This brief seeks the biaxial strain in the (001) plane that brings the volume per atom of Si3GeSn2 (Imm2) to 25.098 Å³ within 0.020 Å³, using PET-OMAD-S in UPET. The available settings are limited to 0, +0.5, +1 and +1.5 %.

At 0 %, the first result is 24.857 Å³.

With the result too low and given that stretching a crystal usually gives it more volume, the search moves to +0.5 %: 24.978 Å³.

A straight line through the last two runs reaches the target at about +1.00 %. The nearest available setting is +1 %, which gives 25.093 Å³.

With 25.093 Å³ at +1 %, the target of 25.098 Å³ is reached after three runs.